Uniaxial stress of MnFe6Pt (P4/mmm) as a function of strain along [110] under uniaxial stress

The question is at which strain along [110] under uniaxial stress the uniaxial stress of MnFe6Pt (P4/mmm) reaches 0.437 GPa, within 0.070 GPa. We answer it with PET-OMat-S calculations in UPET. For this question, the choice is limited to -1, -0.5, +0.5 and +1 %, since those are the only settings at which runs are possible.

At -0.5 %, the result is -0.289 GPa.
The current value is too low, and more stretching needs more tensile stress. This points to +1 % as the next setting. The run gives 0.732 GPa.
The last two runs suggest, by a straight line, a setting of about +0.57 %. At +0.5 %, the closest available, the result is 0.400 GPa.
That result is close enough to the target, and the search ends.